To locate the strain along [100] under uniaxial stress that brings the volume per atom of YAlGaN3 (Cm) to 13.170 Å³ (tolerance 0.009 Å³), we carried out a series of PBE calculations with Quantum ESPRESSO. Calculations are available only at the following settings: -1.5, 0, +1.5 and +3 %.

At 0 %, the calculation gives 13.113 Å³.

Because stretching a crystal usually gives it more volume, a value that is too low indicates on which side the target lies. The next run was therefore made at +1.5 % and yielded 13.173 Å³. With the target of 13.170 Å³ reproduced within the tolerance, the search is complete.